This search goes through 10 crystals that contain oxygen to find an elastic constant C11 of 197.51 GPa, within 9.00 GPa. One candidate is calculated at a time, using PBE in CP2K. Previous calculations provide the formation energy for all candidates:

| candidate | structure | formation energy (eV/atom) |
|---|---|---|
| BaSrHf2O6 | I-42m | -3.420 |
| ZrHfTiSiO8 | I-4m2 | -3.151 |
| ScGaCu2O4 | P-3m1 | -1.810 |
| HfSiO4 | I4_1/amd | -3.164 |
| ZrPbSeO2 | P4/mmm | -1.847 |
| HfTiPb2O6 | P4/mmm | -2.433 |
| Cs6I4O | R-3c | -1.520 |
| Al2O3 | R-3 | -2.927 |
| SrZrO3 | cubic perovskite | -3.261 |
| Ba2HfNbO6 | P4/mmm | -3.112 |

In crystals that contain oxygen, as earlier results show, the elastic constant C11 mostly falls as the formation energy rises: a higher formation energy goes with a lower elastic constant C11. This guides the search. First comes ZrHfTiSiO8, with an elastic constant C11 of 341.10 GPa. Too high. The search moves to a higher formation energy and takes HfTiPb2O6 (-2.433 eV/atom). Its result is 289.87 GPa. The result is above the target. A crystal with a higher formation energy is next, ZrPbSeO2 at -1.847 eV/atom, and it gives 271.84 GPa. The value lies above the target, so the next candidate needs a higher formation energy. Cs6I4O, with -1.520 eV/atom, gives 13.18 GPa. A straight line through the last two results reaches the target at a formation energy near -1.753 eV/atom. Next is ScGaCu2O4, closest at -1.810 eV/atom, which gives 197.89 GPa. That matches the target of 197.51 GPa, so this is the crystal sought. The search stops here.